## Matching a wanted maximum zone-centre phonon frequency without LO shift across crystals of space group P3m1

Among 12 crystals of space group P3m1, we look for one with a maximum zone-centre phonon frequency without LO shift of 342.5 cm⁻¹, to within 20.0 cm⁻¹. Candidates are calculated one after another with PBE+D3(BJ) in VASP. From earlier calculations, the candidates have the following volumes per atom:

```
candidate  volume per atom (Å³)
TiSnSe4                  23.532
Zn2IN                    19.599
Mg2BrCl3                 23.065
PtPBr                    21.005
Sr2I3Br                  42.407
Ag4I3Cl                  29.336
MgZnO2                   11.985
ScInO3                   13.022
In4SeS3                  27.122
ScGaO3                   11.860
AlGaSeS                  22.947
ZrPCl                    22.920
```

For crystals of space group P3m1, earlier results link volume per atom and maximum zone-centre phonon frequency without LO shift: where the volume per atom is larger, the maximum zone-centre phonon frequency without LO shift is mostly lower. This trend guides the choice.

We start with ScGaO3 and obtain 709.4 cm⁻¹. Too high, so we move to a larger volume per atom. For Ag4I3Cl, with 29.336 Å³, the result is 196.1 cm⁻¹. A straight line through the last two results puts the target at a volume per atom of about 24.352 Å³. Of the remaining candidates, TiSnSe4 comes nearest, at 23.532 Å³, and gives 271.1 cm⁻¹. Joining the last two results by a straight line gives a volume per atom of about 18.007 Å³. Among those left, Zn2IN, at 19.599 Å³, is nearest. Its result is 581.4 cm⁻¹. From a straight line through the two latest results, the target lies at a volume per atom of roughly 22.627 Å³. We take ZrPCl, with 22.920 Å³, and obtain 356.4 cm⁻¹. This crystal is the one sought, and the search ends.